The goal is a crystal with a mean nearest-neighbour distance of 2.0027 Å, within 0.0300 Å, from a pool of 15 crystals of three elements. Calculations with MACE-MPA-0, run in MACE, check the candidates one by one.

The following table lists the known mean atomic mass of each candidate.

\begin{tabular}{lr}
\hline
candidate & mean atomic mass (u) \\
\hline
Mg2ZnO3 (Cmc2\_1) & 27.00 \\
TaPdGe (P4/nmm) & 120.00 \\
Ba2CdS3 (Pnma) & 80.54 \\
ZrWSi4 (F222) & 64.57 \\
Ti3MoN4 (Pmmm) & 36.95 \\
Zn3Pt3As2 (Pmm2) & 116.40 \\
Hf4Ti3N7 (R-3m) & 68.26 \\
Eu2MgO3 (Immm) & 62.70 \\
ZrHf4N5 (Immm) & 87.52 \\
Ti3WO8 (Cmmm) & 37.95 \\
KAl9Co2 (P6/mmm) & 33.32 \\
WMoSi4 (C2/m) & 65.36 \\
Ge2CO6 (C2) & 28.14 \\
Ge3Pb2C5 (C2) & 69.23 \\
TiNbMo2 (Heusler) & 83.17 \\
\hline
\end{tabular}

Earlier results for crystals of three elements show that those with a higher mean atomic mass mostly have a larger mean nearest-neighbour distance. This guides the choice of the next candidate.

For ZrHf4N5, the first candidate, the result is 2.2504 Å.

The value is above the target, so the next choice is WMoSi4, with a lower mean atomic mass of 65.36 u, and it gives 2.6112 Å.

Contrary to the rule of thumb, WMoSi4 lands further from the target, a sign that mean atomic mass alone does not decide the outcome. We go on. Since the result is too high, the search turns to Mg2ZnO3, whose mean atomic mass is lower at 27.00 u. Its result is 1.9859 Å.

That matches the target of 2.0027 Å within the tolerance, so the search ends with this crystal.